CdTe (wurtzite), minimum direct gap. Want 2.390 eV, within 0.050 eV. Will scan thickness of a film with (11-20) faces. PBE+D3(BJ) calculations in GPAW. Geometry came from an earlier relaxation with PBE, not with the method used here. We can compute at 4.7, 7, 9.4 and 11.7 Å and at no other settings.

Started at 9.4 Å. Result: 1.637 eV. Under the target. A second setting is needed, 4.7 Å. Result is 2.423 eV. This meets the target of 2.390 eV. Done after two runs.